**Which of the crystals of space group R3m reaches a target effective electron mass**

We search among 12 crystals of space group R3m for one with an effective electron mass of 0.40 mₑ within 0.02 mₑ, computing one candidate at a time with r2SCAN in the unnamed code. Before these calculations, we relax the crystal structures with PBEsol.

For each candidate, the minimum direct gap is known from earlier calculations. The table lists these values.

\begin{tabular}{lr}
\hline
candidate & minimum direct gap (eV) \\
\hline
GaIn6P7 & 0.897 \\
GaIn4P5 & 0.920 \\
ZrSi2N4 & 2.625 \\
AlGa2In2As5 & 0.542 \\
Ba2ClF3 & 6.658 \\
ZrHf2N4 & 1.305 \\
Si2C3 & 1.791 \\
Ca2ClF3 & 6.713 \\
Sr2ClF3 & 6.642 \\
Sn3CO8 & 0.946 \\
AlGa4P5 & 2.204 \\
InGaZnO4 & 1.739 \\
\hline
\end{tabular}

Earlier results for crystals of space group R3m show that those with a larger minimum direct gap mostly have a larger effective electron mass. This guides the choice of the next candidate.

The first candidate is Ca2ClF3, and its effective electron mass comes out as 0.62 mₑ.

To lower the result, we pick ZrSi2N4, whose minimum direct gap is smaller at 2.625 eV. The calculation gives 0.85 mₑ.

The result for ZrSi2N4 moves away from the target, against the rule of thumb. The minimum direct gap is not all that counts. We continue the search. Since the result is too high, we go to a smaller minimum direct gap: AlGa2In2As5, at 0.542 eV, gives 0.05 mₑ.

A straight line through the last two results puts the target at a minimum direct gap of about 1.453 eV. Among the remaining candidates ZrHf2N4 comes nearest (1.305 eV), and it gives 0.29 mₑ.

A straight line through the two latest results points to a minimum direct gap near 1.655 eV. Of the candidates left, InGaZnO4 (1.739 eV) fits best. It gives 0.22 mₑ.

For InGaZnO4 the value moves the wrong way. The minimum direct gap guides the search only in part, and we continue. Since the result is too low, we go to a larger minimum direct gap: AlGa4P5, at 2.204 eV, gives 0.41 mₑ.

With its value inside the tolerance around the target of 0.40 mₑ, this crystal completes the search after six runs.